# Screening crystals that contain tin by density

We search 14 crystals that contain tin for a density of 6.27 g/cm³, with a tolerance of 0.20 g/cm³, calculating one candidate at a time with PBEsol in VASP. Each candidate is listed below together with its mean atomic mass, which is known in advance.

```
candidate	structure	mean atomic mass (u)
Nb6SnPb	Pm-3	110.4
SnC2O6	C2	26.5
Si8GeSnPb2	Cm	69.2
TiVCo4Sn2	P4/mmm	71.5
Si6GeSnO16	C2	25.7
LiInSnO4	Pmc2_1	43.5
Si3GeSn2Sb8	Pm	97.7
Cu5Sn	R32	72.7
HfSnTe2S2	Imma	102.8
La2CrSnO6	P4/mmm	54.5
Ag2SiSn	Pmn2_1	90.6
MnPtSn	half-Heusler	122.9
In2Au2SnSb	Pmm2	144.0
CoCuAgSn	Pmmm	87.3
```

For crystals that contain tin, previous calculations suggest that the mean atomic mass and the density tend to rise together. We choose the next candidate on that basis.

For MnPtSn, the first candidate, the calculated density is 10.69 g/cm³. The result is above the target, so we move to a crystal with a lower mean atomic mass. We choose La2CrSnO6 (54.5 u), which gives 7.13 g/cm³. A straight line through the last two results puts the target at a mean atomic mass of about 38.0 u. Of the remaining candidates, LiInSnO4 comes nearest (43.5 u), and it gives 6.17 g/cm³. This crystal meets the requirement, so no further candidates need to be checked.